GaN (wurtzite): reaching a set isotopically pure lattice thermal conductivity at 300 K by adjusting biaxial strain in the (0001) plane

I am looking for the biaxial strain in the (0001) plane at which the isotopically pure lattice thermal conductivity at 300 K of GaN (wurtzite) comes to 253.04 W/(m K) (within 5.00 W/(m K)), using PET-OMat-S+D3(BJ) in UPET. I can only run calculations at the following settings: -1.6, -0.8, 0, +0.8 and +1.6 %.

I started at +1.6 %, which gives 226.36 W/(m K). First run: extreme setting, value too low. Remaining settings lie on one side. Run at 0 % gives 280.51 W/(m K). The linear estimate from the last two runs is about +0.81 %. At +0.8 %, the nearest setting I can use, the result is 253.90 W/(m K). This is within the tolerance, so I stopped the search after three runs.